Searching crystals that contain aluminium for one with the wanted effective electron mass

To find which of 12 crystals that contain aluminium has an effective electron mass within 0.020 mₑ of 0.231 mₑ, I calculated the candidates in turn with PBEsol, using VASP 6.6.1. Earlier calculations give the band gap for each candidate, as follows:

| candidate | band gap (eV) |
|---|---|
| Al6InN7 (R-3m) | 2.95 |
| Al3Ga2InAsP5 (Cm) | 1.34 |
| Sc2AlInN4 (I-4m2) | 1.34 |
| RbAlO2 (Fd-3m) | 3.35 |
| Al4AsP3 (P-4m2) | 1.26 |
| LaAl2GaO6 (R3) | 3.91 |
| SrZrAl2O6 (P4/mmm) | 1.72 |
| AlGa7In4As6P6 (P1) | 0.31 |
| LaYAl2S6 (R32) | 1.34 |
| NaAlHg2S4 (I-42m) | 0.95 |
| Al4InSb2As3 (R3m) | 0.39 |
| Al5InAg6O12 (P-31m) | 1.35 |

For crystals that contain aluminium, previous results suggest that a larger band gap tends to mean a larger effective electron mass, and I picked candidates accordingly. The first candidate was Al5InAg6O12. Its effective electron mass is 0.459 mₑ. The result exceeded the target, and a candidate with a smaller band gap was chosen, Al4InSb2As3 at 0.39 eV. This gave 0.076 mₑ. Following a straight line through the last two results, the target lies at a band gap of about 0.78 eV. The nearest crystal left is NaAlHg2S4 (0.95 eV), and its result was 0.147 mₑ. Too low. Next I took Al3Ga2InAsP5, whose band gap is larger (1.34 eV), and got 0.220 mₑ. So this is the crystal I was looking for, and I stopped after four runs.